Finding the share of P replaced by As that gives MoP (WC type) a chosen lattice parameter c

The goal is a lattice parameter c of 3.18 Å for MoP (WC type), with a tolerance of 0.01 Å. We vary the share of P replaced by As and calculate each case with r2SCAN in the unnamed code. Only a fixed set of settings can be run: 0, 33.3, 66.7, 83.3 and 100 %.

At 66.7 %, the starting point, the value comes out as 3.27 Å. We are above the target so far. To learn which way to go, we calculate at 100 % as well, which gives 3.32 Å. The last two runs define a straight line. It meets the target at about 7 %, so we take the nearest setting, 0 %. The result is 3.18 Å. We are now within the tolerance, and the search is complete.